The aim is a mean nearest-neighbour distance of 2.656 Å for ZrZn2 (cubic Laves), within 0.002 Å, by changing the pressure. Each setting was calculated with LDA, using Quantum ESPRESSO. One thing to be aware of is that the setting cannot be varied freely. Runs are possible at 0, 2.5, 5 and 7.5 GPa and at no other values.

The first run, at 0 GPa, gives 2.687 Å.

The current result is too high, and pressure usually brings the atoms closer together. Putting those two together, the next setting to try was 5 GPa. It gave 2.655 Å.

That is within the tolerance, so the search stops here.

An interpolation between the runs puts exactly 2.656 Å at about 4.84 GPa.